Which of 12 crystals of space group P6_3mc has a formation energy of −1.12 eV/atom, within 0.10 eV/atom? We calculate the formation energy one candidate at a time with PBE+U in VASP. Earlier calculations provide the volume per atom for every candidate, as summarised below.

```
candidate    volume per atom (Å³)
Eu8Al3Co                     32.7
Mn3BiO6                      12.5
Ni6GeO8                      16.0
TaCr3Ag2O8                   12.1
Cs6NiO4                      29.8
KFeTe2O6                     16.7
RbKCrF6                      16.8
Sr3MnIr2O9                   13.2
K6NiO4                       19.3
Gd4Se3NCl3                   23.9
Li4Eu3TmSn4                  26.3
Sr3VBO7                      15.4
```

Among crystals of space group P6_3mc, a larger volume per atom has mostly gone with a higher formation energy in earlier results, which helped direct the search. The first candidate is TaCr3Ag2O8, whose formation energy comes out as −2.04 eV/atom. Since the result lies below the target, we turn to a crystal with a larger volume per atom, namely K6NiO4 (19.3 Å³), which yields −1.27 eV/atom. The value falls short of the target, so the next candidate has a larger volume per atom. This is Gd4Se3NCl3, with 23.9 Å³, and it gives −2.31 eV/atom. The result for Gd4Se3NCl3 runs against the rule of thumb and away from the target, indicating that the volume per atom does not fully determine it. The search proceeds. To raise the result, we choose a crystal with a larger volume per atom, Eu8Al3Co at 32.7 Å³, which gives −0.02 eV/atom. A straight line through the last two results puts the target at a volume per atom of about 28.5 Å³. Of the remaining candidates, Cs6NiO4 comes closest (29.8 Å³), and it gives −1.14 eV/atom. Its value matches the target of −1.12 eV/atom within the tolerance, so this crystal is the one the search was looking for.